We want the mean nearest-neighbour distance of Ni3PdSi4 (Pm) at 2.2999 Å, within 0.0007 Å, and need the strain along [001] under uniaxial stress that gets us there. Method: r2SCAN, program: VASP. The available settings are limited to 0, +1.2, +2.4 and +3.6 %, and the answer must be sought among these.

At +2.4 % the first run comes out at 2.3097 Å. With the value too high and knowing that stretching a crystal usually moves its atoms apart, we step over to 0 %. That run gives 2.3002 Å. That is within the tolerance, so the search stops here after two runs.